Which of 13 molybdenum vacancies has a defect formation energy of 5.51 eV, within 0.10 eV? I calculated the defect formation energy for one candidate at a time, using PBE+D3(BJ) in GPAW.

Previous calculations provide the outward shift of the neighbours for all candidates, as follows:

```
candidate,crystal structure,defect,mean outward shift of neighbours (Å)
W2Mo2TeSe7,P3m1,"Mo vacancy (next to 6 Se), cell of 35 atoms",0.0
NbWMo2S8,P3m1,"Mo vacancy (site 2 of 2), cell of 35 atoms",0.1
NbMoS4,P-3m1,"Mo vacancy, cell of 35 atoms",0.0
MoSe2,P6_3/mmc,"Mo vacancy, cell of 23 atoms",-0.1
MoS2,P6_3/mmc,"Mo vacancy, +2.4% biaxial strain in the (0001) plane, cell of 23 atoms",0.0
Mo2TeS3,P3m1,"Mo vacancy (next to 3 S and 3 Te), cell of 23 atoms",-0.1
WMoS4,P-6m2,"Mo vacancy, +3% biaxial strain in the (0001) plane, cell of 23 atoms",0.0
TaMo3S8,P-6m2,"Mo vacancy (site 1 of 2), cell of 35 atoms",0.1
Mo2SeS3,P3m1,"Mo vacancy (next to 3 S and 3 Se), cell of 23 atoms",-0.1
Mo2TeSe3,P3m1,"Mo vacancy (next to 3 Se and 3 Te), cell of 23 atoms",-0.1
W3MoS8,P-6m2,"Mo vacancy, cell of 47 atoms",0.0
Mo4TeSeS6,Cm,"Mo vacancy (site 4 of 4), cell of 23 atoms",0.0
WMoTeSe3,P3m1,"Mo vacancy (next to 3 Se and 3 Te), cell of 35 atoms",-0.1
```

For molybdenum vacancies, earlier results show a higher defect formation energy mostly in those with a larger outward shift of the neighbours. The search follows this. First candidate: the Mo vacancy in Mo2TeSe3, giving 3.86 eV. Too low. I moved to a larger outward shift of the neighbours with the Mo vacancy in W2Mo2TeSe7 (0.0 Å), which gives 5.44 eV. That meets the target of 5.51 eV, and the search stops after two runs.